# Searching among films that contain silicon for a set value of minimum direct gap

We look for a crystal among 13 films that contain silicon whose minimum direct gap is 1.692 eV, to within 0.090 eV. Each candidate is calculated in turn, using PBEsol in GPAW. The mean nearest-neighbour distance of each candidate is known from earlier calculations. The values are listed below.

```
candidate          crystal structure                               film  mean nearest-neighbour distance (Å)
Si2GeC(100)                   Pmn2_1                              6.8 Å                                 1.98
SiO2(010)                         Cc                             13.1 Å                                 1.60
HfSiC2(11-20)                    R3m                              9.9 Å                                 1.93
CaAl2Si2(11-20)                P-3m1                              8.3 Å                                 2.57
Si3GeCl(010)                       –  13 Å, H-capped, Cl at the surface                                 2.26
Sr2Ca2SiGe(100)               Pmn2_1                              9.8 Å                                 2.99
Si2Ge2Cl(010)                      –  13 Å, H-capped, Cl at the surface                                 2.27
Be3Si3AsP5(11-20)                  –            11 Å, As at the surface                                 2.16
Y2Si2O7(110)                    C2/m                              5.4 Å                                 1.74
SnSiO4(100)                      I-4                             10.5 Å                                 1.70
Si3Ge4C(11-20)                  P3m1                              3.7 Å                                 2.17
Si2PbC3(11-20)                  P3m1                              6.6 Å                                 1.89
Si3GeC2(100)                    Imm2                              9.4 Å                                 1.96
```

Within films that contain silicon, the mean nearest-neighbour distances and minimum direct gaps from earlier results mostly move in opposite directions. A larger mean nearest-neighbour distance thus points to a smaller minimum direct gap. This guides which candidate is tried next.

1. First, Si2GeC(100) is calculated. The result is 0.766 eV.
2. Too low, so we move to a smaller mean nearest-neighbour distance. The candidate is SiO2(010), at 1.60 Å. The calculation yields 1.704 eV.

SiO2(010) gives 1.704 eV, which meets the target. Two runs were made in all.